Which of the crystals that contain aluminium has the wanted elastic constant C33

We look for a crystal among 11 crystals that contain aluminium whose elastic constant C33 is 132.8 GPa, to within 10.0 GPa. Candidates are calculated one by one with AM05 in SIESTA 5.4.2. Earlier calculations provide the formation energy for all candidates. They are collected here.

```
candidate,structure,formation energy (eV/atom)
AlGaIn2Sb4,P-42m,-0.11
AlNi,R-3m,-0.42
AlSb,wurtzite,-0.10
AlGaSbAs,P3m1,-0.23
AlInO3,R3m,-2.24
AlN,wurtzite,-1.49
AlGaInAs3,P3m1,-0.31
ScAlN2,R-3m,-1.78
Al4AsP3,P-4m2,-0.50
ScAlN2,P4/mmm,-1.64
YAlN2,P4/mmm,-1.24
```

For crystals that contain aluminium, earlier results suggest that a higher formation energy usually comes with a lower elastic constant C33, and the search follows this.

First we calculate AlN, which gives 355.8 GPa. Since the result exceeds the target, the next choice is AlNi, whose formation energy of -0.42 eV/atom is higher. It yields 363.7 GPa. The result for AlNi moved away from the target, against the rule of thumb, so the formation energy is not all that counts. The search continues. Since the result exceeds the target, the next choice is AlSb, whose formation energy of -0.10 eV/atom is higher. It yields 110.5 GPa. A linear estimate from the last two results points to a formation energy of about -0.13 eV/atom. The closest candidate left is AlGaIn2Sb4, at -0.11 eV/atom. It gives 62.0 GPa. With AlGaIn2Sb4 the value moved the wrong way, despite its formation energy. Other factors matter too, and the search goes on. Since the value falls short of the target, AlGaInAs3 was taken next because of its lower formation energy of -0.31 eV/atom. The result is 129.5 GPa. That matches the target of 132.8 GPa, so this crystal is the one sought.